Using GFN1-xTB in tblite 0.8.0, we search for the biaxial strain in the (0001) plane at which the volume per atom of Si4Ge7Sn3 (R3m) equals 25.549 Å³ to within 0.030 Å³. The only settings at which we can run the calculation are 0, +0.5, +1 and +1.5 %.

We begin at 0 %, where the calculation yields 25.031 Å³.

So far the result is too low. Physics tells us that stretching a crystal usually gives it more volume, and following that hint we move to +1 %, where the value comes out at 25.362 Å³.

A linear estimate from the last two runs places the target near +1.56 %. The nearest setting we can use is +1.5 %, and there the calculation gives 25.534 Å³.

That falls within the tolerance, so no further runs are needed, and the search is complete after three runs.